## GaSe (R3m): finding the biaxial strain in the (0001) plane that gives a wanted strain normal to the plane

This entry tracks a search for the biaxial strain in the (0001) plane that brings the strain normal to the plane of GaSe (R3m) to 0.6 %, within 0.1 %, using PBE+D3(BJ) calculations in VASP 6.6.1. Bear in mind that we can only look at -2, -1, +1 and +2 %, since those are the settings for which runs can be done here.

The first run, at −2 %, gives 1.2 %. The value so far is too high. Since a crystal that is stretched in a plane usually gets thinner across it, the next setting to try is −1 %, which gives 0.6 %. The search is finished: the result lies within the tolerance, reached in two runs.